**Solving for strain along [11-20] under uniaxial stress at a prescribed band gap of Ga2InN3 (P6_3mc)**

For Ga2InN3 (P6_3mc), which strain along [11-20] under uniaxial stress gives a band gap of 0.829 eV within 0.005 eV? Calculations with r2SCAN in VASP 6.6.1 decide. Runs can be made only at 0, +1, +2 and +3 %.

Run 1 (0 %): 0.923 eV. Since the first run already sat at an end of the range and came out too high, every remaining candidate lies on one side of it. Next: +1 %. Result: 0.888 eV.

A straight line through the last two runs reaches the target at about +2.7 %. The nearest available setting is +3 %, which gives 0.827 eV. This is within the tolerance, and the search ends.